## Finding the biaxial strain in the (11-20) plane at which Co5Pd (P-6m2) reaches a target in-plane stress

To find the biaxial strain in the (11-20) plane at which the in-plane stress of Co5Pd (P-6m2) is 4.1 GPa, within 0.9 GPa, I ran a series of calculations with MEAM in LAMMPS. Bear in mind that the calculations can be set up at -2.4, -1.2, +1.2 and +2.4 % and at no other settings.

The first setting was -2.4 %, with a result of -8.8 GPa.

The value so far was too low, and since more stretching needs more tensile stress, the next setting had to lie on the side that corrects this. I chose +1.2 %, which gave 4.2 GPa.

Since this lies within the tolerance, the search was complete after two runs.